We search 13 crystals of two elements for one with an effective hole mass of 0.16 mₑ. A deviation of up to 0.04 mₑ is accepted. Each candidate is calculated in turn with r2SCAN in VASP 6.6.1. The table below gives the minimum direct gap for each candidate. These values come from earlier calculations.

| candidate | minimum direct gap (eV) |
|---|---|
| Si11Ge (P3m1) | 1.25 |
| Ga4I7 (R-3m) | 1.10 |
| SiGe2 (Imma) | 0.62 |
| TlF (CsCl type) | 2.20 |
| CdS (P3m1) | 1.55 |
| Si7Ge3 (Imm2) | 1.05 |
| Al2O3 (R3m) | 5.08 |
| OsSb2 (Pnnm) | 0.95 |
| KN3 (R-3m) | 4.98 |
| Si3P4 (P-43m) | 0.73 |
| Cu2O (Pn-3m) | 0.77 |
| ZrO2 (Pnma) | 4.86 |
| Y2O3 (P-3m1) | 5.17 |

For crystals of two elements, earlier results link minimum direct gap and effective hole mass. When the minimum direct gap is larger, the effective hole mass is mostly larger as well. This guides the search.

Al2O3 is the first candidate. It gives an effective hole mass of 0.81 mₑ. This result is too high. A crystal with a smaller minimum direct gap is tried next. That is TlF, with a minimum direct gap of 2.20 eV. It gives 0.24 mₑ. Drawing a straight line through the two latest results gives a minimum direct gap of about 1.80 eV. The nearest candidate left is CdS, with a minimum direct gap of 1.55 eV. Its result is 0.37 mₑ. The result for CdS moved away from the target. This goes against the rule of thumb. So the minimum direct gap is not all that counts. The search goes on. Since the result is too high, the next candidate has a smaller minimum direct gap. It is Cu2O, whose minimum direct gap is 0.77 eV. The calculation gives 0.44 mₑ. With Cu2O, the value moved the wrong way. The rule of thumb does not hold here. The minimum direct gap alone does not decide the result. We continue. Since the result is too high, the next candidate has a smaller minimum direct gap. It is SiGe2, whose minimum direct gap is 0.62 eV. The calculation gives 0.13 mₑ. This value is close enough to 0.16 mₑ. The search is complete after five runs.